### Screening crystals that contain titanium for a wanted value of the density

The task is to find, among 12 crystals that contain titanium, one with a density of 12.117 g/cm³ ± 0.200 g/cm³. Candidates are calculated one after another with optB88-vdW in CP2K.

Known values of the mean atomic mass for the candidates are as follows.

```
candidate                  mean atomic mass (u)
TiMoSi2 (Pmc2_1)                           50.0
Ti3V2Si3 (P6_3/mcm)                        41.2
KLaTi2O6 (P4/mmm)                          37.0
TiTaNbC3 (P-3m1)                           59.6
TiTa3C4 (Pmmm)                             79.8
PbTiO3 (cubic perovskite)                  60.6
TiTa2N3 (P-6)                              75.3
Ti4Te3SeC2 (Amm2)                          67.7
Ba2TiPbO6 (Fm-3m)                          62.6
PbTiO3 (P6_3/mmc)                          60.6
BaSrTi2O6 (Fm-3m)                          41.7
HfTi2N3 (P-3m1)                            52.7
```

Earlier results for crystals that contain titanium show that those with a higher mean atomic mass mostly have a higher density. This guides the choice of the next candidate.

Candidate 1 is TiTa2N3, giving 11.212 g/cm³.

The result lies below the target, which points to a higher mean atomic mass. The next candidate is TiTa3C4, with 79.8 u, and it gives 12.176 g/cm³.

This crystal is the one that was looked for, so the search ends here.